The search concerns GeP (single layer): which share of P replaced by As gives a mean nearest-neighbour distance of 2.44 Å, within 0.01 Å? It is carried out with MACE-MPA-0+D3(BJ) in MACE. Runs are restricted to the settings 0, 33.3, 50, 83.3 and 100 %.

A first run at 0 % gives 2.36 Å. An extreme setting was used first and produced a result below the target. Only one side of the range is left to search. 33.3 % gave 2.38 Å.

Not far enough yet. Continuing in the same direction, the run at 50 % gives 2.39 Å. The direction was right, the step too short. The next run, at 83.3 %, gives 2.44 Å. The target of 2.44 Å is met within the tolerance. The search is complete after four runs.